## Selecting among crystals that contain iron by density

Among 8 crystals that contain iron, the search looks for one with a density of 5.064 g/cm³, within 0.100 g/cm³. Each candidate is calculated separately with PBE in the unnamed plane-wave code. The table below gives the known mean atomic mass for every candidate.

| candidate | structure | mean atomic mass (u) |
|---|---|---|
| FeCo2 | P-6m2 | 57.9 |
| FeO | C2/m | 35.9 |
| InFe2H3 | P-3m1 | 38.3 |
| FePt | CsCl type | 125.5 |
| Fe4Si | F-43m | 50.3 |
| Y2Fe | P6/mmm | 77.9 |
| Na3Fe | P6_3/mmc | 31.2 |
| AlFe | Cccm | 41.4 |

Earlier results for crystals that contain iron show that those with a higher mean atomic mass mostly have a higher density. The search uses this to choose the next candidate. The search starts with Y2Fe, which gives 5.575 g/cm³. Since the value is above the target, a crystal with a lower mean atomic mass is chosen next. This is FeCo2, at 57.9 u, and it gives 8.603 g/cm³. Against expectation, FeCo2 moves the result away from the target. Since mean atomic mass does not account for everything, the search proceeds. To lower the result, the search moves to a lower mean atomic mass, choosing Na3Fe (31.2 u). Its result is 1.879 g/cm³. Linear estimate from the last two results: a mean atomic mass of about 43.8 u. Nearest candidate left: AlFe, with 41.4 u, giving 5.084 g/cm³. The result for AlFe, 5.084 g/cm³, lies within the tolerance, and the search stops after four runs.